### Tuning the density of HfWO5 (Pmm2) through the biaxial strain in the (001) plane

Target: a density of 6.90 g/cm³ for HfWO5 (Pmm2), within 0.02 g/cm³. The biaxial strain in the (001) plane is varied in MACE-MPA-0 runs with MACE. We can run at -1, 0, +1 and +2 % only.

The first run, at 0 %, gives 7.14 g/cm³.

The value so far is too high. Since stretching a crystal usually lowers its density, the next run uses +2 %, which gives 6.90 g/cm³.

With this result inside the tolerance, the search is complete.